With PBEsol in CP2K 2026.2, the effective electron mass of 13 crystals of four elements is calculated in turn to find one within 0.020 mₑ of 0.194 mₑ. Relaxation of the structures was done separately, with HSE06.

Earlier calculations supply the following values of minimum direct gap:

| candidate | minimum direct gap (eV) |
|---|---|
| ZnCd4Te4Se (I-4m2) | 0.5 |
| Cd4SiSnO8 (P2/m) | 0.7 |
| LuAl2BiO6 (P4/mmm) | 3.0 |
| Cd4SiGeO8 (P2/m) | 0.7 |
| Ba3Zr2PbO9 (P-3m1) | 3.3 |
| HfCd4SiO8 (P2/m) | 1.2 |
| Zn2SiSnO6 (R3) | 2.5 |
| Ba3Zr2TiO9 (P-3m1) | 2.7 |
| SrAlGaSe4 (P4/nbm) | 1.9 |
| LuYAl2O6 (P4/mmm) | 3.1 |
| Ba3Zr2HfO9 (P-3m1) | 3.5 |
| LaLuAl2O6 (P4/mmm) | 3.3 |
| Zn2GeSnO6 (R3) | 2.0 |

Earlier results for crystals of four elements show that those with a larger minimum direct gap mostly have a larger effective electron mass. This guides the choice. Calculated first, Ba3Zr2HfO9 gives 0.451 mₑ. This is above the target. A candidate with a smaller minimum direct gap should help, and SrAlGaSe4 has one, at 1.9 eV. Its result is 0.319 mₑ. The value is too high, so Cd4SiSnO8 is tried next for its smaller minimum direct gap of 0.7 eV. It gives 0.152 mₑ. A straight line through the last two results puts the target at a minimum direct gap of about 1.0 eV. Of the crystals left, HfCd4SiO8 comes nearest (1.2 eV), and it gives 0.208 mₑ. This crystal is the one looked for, found after four runs.